### Selecting one of the crystals of space group Pm by its electronic permittivity

Among 11 crystals of space group Pm, one was sought whose electronic permittivity came to 4.5, to within 0.1. The candidates were calculated one by one with PBE, using the unnamed code. Previous calculations supplied the band gap of all candidates, which are set out in the following table.

```
candidate,band gap (eV)
Mg2ZnCdTe4,1.40
ScAl2InN4,2.12
ScGa2InN4,1.45
Mg2ZnCdS4,2.19
Hf5GeN8,1.26
Si3Ge3N8,3.05
Mg2ZnCdSe4,1.49
Al3InN4,2.01
Si2GeN4,3.48
SiGe5N8,2.23
HfSi4GeN8,2.68
```

The selection was guided by earlier results for crystals of space group Pm, in which the electronic permittivity was mostly lower where the band gap was larger.

For Al3InN4, the first candidate, the electronic permittivity was 5.3. The result exceeded the target, and a candidate with a larger band gap was chosen, HfSi4GeN8 at 2.68 eV. This gave 5.0. Too high a value led to Si3Ge3N8, whose band gap of 3.05 eV was larger. The calculation gave 4.7. By a linear estimate through the last two results, the target lay at a band gap of about 3.30 eV. Of those not yet calculated, Si2GeN4, at 3.48 eV, came closest. It gave 4.6. It was thus the crystal that had been looked for, with a result matching the target of 4.5.